**Choosing among crystals that contain cadmium by their band gaps**

The task is to find, among 10 crystals that contain cadmium, one whose band gap is 2.3 eV to within 0.1 eV. Each candidate is calculated separately with B3PW91 in PySCF 2.15.1. Before these calculations, the structures had been relaxed with r2SCAN. The mean atomic mass of every candidate is already known and is listed below.

```
candidate,mean atomic mass (u)
K4CdP2 (R-3m),47.25
Cd2TeS (P-4m2),96.12
Cd4TeSe3 (P3m1),101.77
CdTe (zinc blende),120.00
CdS (zinc blende),72.23
K4CdAsP (R3m),53.53
CdS (wurtzite),72.23
Cd4TeS3 (P-43m),84.18
Cd2Hg2SeS3 (P3m1),100.14
Cd4Te3S (P-43m),108.06
```

The choice is guided by earlier results for crystals that contain cadmium, in which a higher mean atomic mass mostly comes with a smaller band gap.

First, Cd4Te3S is calculated. The result is 1.7 eV. To bring the value up, we pick a crystal whose mean atomic mass is lower: CdS (zinc blende), at 72.23 u. The result is 2.3 eV. Since this result lies within the tolerance, this crystal is the one sought.